Goal: a density of 5.91 g/cm³, within 0.10 g/cm³, among 9 crystals with the rock-salt structure. Candidates are run singly with LDA+SOC in the unnamed plane-wave code.

Mean atomic mass is already known for each candidate:

```
candidate,mean atomic mass (u)
LaSe,108.94
LaS,85.48
AgCl,71.66
CdS,72.23
KI,83.00
InTe,121.21
LaBi,173.94
SnSb,120.23
NaI,74.95
```

In earlier results for crystals with the rock-salt structure, the mean atomic mass and the density mostly rise together. A candidate with a higher mean atomic mass is therefore expected to have a higher density.

First run: KI, giving 3.47 g/cm³. The value is too low. InTe, whose mean atomic mass is higher at 121.21 u, gives 7.07 g/cm³. Linear estimate: mean atomic mass near 108.90 u. The nearest remaining candidate, LaSe at 108.94 u, gives 6.78 g/cm³. The value is too high. LaS, whose mean atomic mass is lower at 85.48 u, gives 5.92 g/cm³. The target is met within the tolerance, and this crystal ends the search.